I want to find which of 14 crystals that contain gallium has a minimum direct gap of 2.9 eV, within 0.1 eV. I calculate the minimum direct gap one candidate at a time with r2SCAN in the unnamed plane-wave code. From earlier calculations I already have the formation energy for every candidate, listed below.

```
candidate	formation energy (eV/atom)
GaAlSb2 (Pmn2_1)	-0.2389
Al2Ga3InN6 (P3m1)	-0.8239
Ga2AgAsSe2 (I-4m2)	-0.4906
GaIn5AsP5 (Pmm2)	-0.3829
TaGaO4 (I4_1/amd)	-2.5737
ScAl3Ga2N6 (C2/m)	-1.1024
AlGaSe3 (R-3)	-0.7029
NaGaSnS4 (I-4)	-0.8591
Ga5In3N8 (P3m1)	-0.3660
AlGa2InSb4 (P3m1)	-0.2133
BeGa2O4 (P2_1/m)	-2.2877
Ga7Sb4As3 (Cm)	-0.3034
Ga2CdSe4 (I-4)	-0.7503
ScAl2GaN4 (Pm)	-1.3831
```

Earlier results for crystals that contain gallium show that those with a higher formation energy mostly have a smaller minimum direct gap. I use this to guide the choice.

1. Starting with Ga2CdSe4, I obtain a minimum direct gap of 2.0 eV.
2. To bring the value up I go to a lower formation energy: ScAl2GaN4 at -1.3831 eV/atom gives 3.9 eV.
3. Going by a straight line through the last two results, the target lies near a formation energy of -1.0500 eV/atom. The closest remaining candidate is ScAl3Ga2N6, at -1.1024 eV/atom, which gives 3.5 eV.
4. The result is too high. Next is Al2Ga3InN6, whose formation energy is higher at -0.8239 eV/atom, and it gives 1.5 eV.
5. Drawing a straight line through the two most recent results, the target corresponds to a formation energy of roughly -1.0189 eV/atom. Of the candidates left, NaGaSnS4 (-0.8591 eV/atom) is nearest, and its result is 2.9 eV.

This crystal meets the target within the tolerance, and I stopped after five runs.